This study seeks the biaxial strain in the (010) plane that brings the mean nearest-neighbour distance of PbCl2 (Pnma) to 2.8521 Å, within 0.0005 Å, by means of PET-MAD-S 1.6 calculations with UPET. In the present work, only the settings 0, +0.75, +1.5 and +2.25 % were accessible to calculation.

An initial calculation at +0.75 % yields 2.8493 Å.

The result falls short of the target. As the direction of the dependence is not yet known, a further run at +1.5 % is performed, yielding 2.8457 Å.

The straight line through the preceding two runs meets the target at roughly +0.17 %. At the nearest available setting, 0 %, the result is 2.8524 Å.

This value lies within the tolerance, and the search therefore ends after three runs.